The task was to find the strain along [0001] under uniaxial stress that brought the minimum optical phonon frequency of AlAgO2 (P6_3/mmc) to 60.1 cm⁻¹, within 0.1 cm⁻¹. Calculations were done with PBEsol in the unnamed plane-wave code. The search was limited to the settings for which runs were possible, namely 0, +1, +2 and +3 %.

The first run, at 0 %, gave 51.7 cm⁻¹. With the first run at one end of the range and its value too low, the remaining settings all lay on one side. We ran +2 % next and obtained 59.8 cm⁻¹.

Moving further in the same direction, we ran at +3 % and obtained 60.1 cm⁻¹. That result lay close enough to the target of 60.1 cm⁻¹, so no further runs were made.